Calculations with r2SCAN+rVV10 in VASP are used to find, among 11 crystals that contain gallium, a crystal with a band gap of 4.23 eV, within 0.20 eV. The candidates are treated one at a time. Prior to these calculations, the crystal structures were relaxed with r2SCAN.

Each candidate is listed below together with its mean atomic mass, which is already known.

```
candidate            mean atomic mass (u)
AlGa (Pnma)                            48
La5Ga3 (P6_3/mcm)                     113
ZnGa2S4 (I-4)                          48
Ga6Sb3AsP2 (P31m)                      77
Ga7As6P (R3m)                          69
GaHO2 (Pnnm)                           26
ScTaGa2Pd2 (Pmc2_1)                    96
AlGa2Sb2As (Imm2)                      81
Al2Ga3N5 (R3m)                         33
Sc3GaO6 (R3)                           30
GaInTe2 (R-3m)                        110
```

The choice of candidates draws on earlier results for crystals that contain gallium, which indicate that a higher mean atomic mass mostly goes together with a smaller band gap.

1. Starting with AlGa, the calculated band gap is 0.00 eV.
2. To raise the result, a candidate with a lower mean atomic mass is selected, namely GaHO2 (26 u). It yields 4.16 eV.

This crystal is therefore the one that was sought, and the search ends after two runs.